### Selecting from crystals that contain scandium by density

Of 15 crystals that contain scandium, one was sought with a density of 7.0 g/cm³, within 0.3 g/cm³. The density was calculated candidate by candidate, using r2SCAN in the unnamed code.

Listed below is the mean atomic mass of each candidate, known in advance.

<table>
<tr><th>candidate</th><th>mean atomic mass (u)</th></tr>
<tr><td>LiSc2Ir (Heusler)</td><td>72.27</td></tr>
<tr><td>Sc3Al3Ga2Pt (P-62m)</td><td>61.15</td></tr>
<tr><td>YScPt2Bi2 (P-4m2)</td><td>157.00</td></tr>
<tr><td>ScInO3 (R-3)</td><td>41.55</td></tr>
<tr><td>ScInW2O8 (P-3m1)</td><td>54.62</td></tr>
<tr><td>Sc3Al3In5BN12 (P31m)</td><td>40.37</td></tr>
<tr><td>Sc3AlCu2 (P4/mmm)</td><td>48.16</td></tr>
<tr><td>LaSc2S4Br (P4/mmm)</td><td>54.62</td></tr>
<tr><td>Sc2Al2Ga2InN7 (Imm2)</td><td>35.44</td></tr>
<tr><td>ScInO3 (Cm)</td><td>41.55</td></tr>
<tr><td>ScTa (P-3m1)</td><td>112.95</td></tr>
<tr><td>ScBN2 (R3m)</td><td>20.95</td></tr>
<tr><td>ScInO3 (R3c)</td><td>41.55</td></tr>
<tr><td>Sc3AlN4 (I4/mmm)</td><td>27.23</td></tr>
<tr><td>ScIr2 (cubic Laves)</td><td>143.13</td></tr>
</table>

Previous results for crystals that contain scandium had shown that the density was mostly higher where the mean atomic mass was higher. This was used to pick candidates.

1. Run 1 was on ScBN2. The density came to 3.5 g/cm³.
2. Result too low. Moved to a higher mean atomic mass with LiSc2Ir (72.27 u): 6.9 g/cm³.

That matched the target of 7.0 g/cm³ within the tolerance, and the search among crystals stopped here.